The goal is a mean nearest-neighbour distance of 1.9634 Å for ScZnGaO4 (R3m), within 0.0006 Å. We vary the biaxial strain in the (0001) plane and calculate with PBEsol in the unnamed code. Calculations are available only at -0.75, 0, +0.75 and +1.5 %.

The first run, at 0 %, gives 1.9617 Å.
The current result is too low. It is known that stretching a crystal usually moves its atoms apart. The search therefore moves to +0.75 %, which gives 1.9645 Å.
No setting meets the tolerance. The target of 1.9634 Å lies between the results for 0 % and +0.75 %, two neighbouring settings. The closer one is +0.75 %, with 1.9645 Å. A straight line between the two results reaches the target near +0.46 %.